**Tuning the density of Ba2SrTi3O9 (Amm2) through the biaxial strain in the (001) plane**

Which biaxial strain in the (001) plane gives Ba2SrTi3O9 (Amm2) a density of 5.660 g/cm³? A result within 0.010 g/cm³ counts as a hit. Runs are made with PET-OMAD-S in UPET. Only a fixed set of settings is available. These are -1.6, -0.8, 0, +0.8 and +1.6 %.

The first run is at 0 %. It gives 5.789 g/cm³. Our value is too high. It is known that stretching a crystal usually lowers its density. This points to +1.6 % as the next setting. With +1.6 %, the value is 5.654 g/cm³. This result matches 5.660 g/cm³ within the tolerance. So the search is complete. By interpolation between the runs, the value 5.660 g/cm³ lies at about +1.529 %.